The aim is to find the share of Os replaced by Ru that brings the linear thermal expansion coefficient at 300 K of AlOs (CsCl type) to 8.3 ×10⁻⁶/K, to within 0.1 ×10⁻⁶/K. Each run is a calculation with PET-OMAD-S in UPET 0.3.1. Calculations are available only at 0, 25, 50, 75 and 100 %.

The search begins at 25 %, which gives 7.5 ×10⁻⁶/K. As the value falls short of the target and the direction is not yet known, the next run is at 50 %. It gives 7.6 ×10⁻⁶/K.

The last step helped but fell short, so 100 %, further on, comes next. It yields 8.3 ×10⁻⁶/K. The target is reached within the tolerance, and the search finishes here.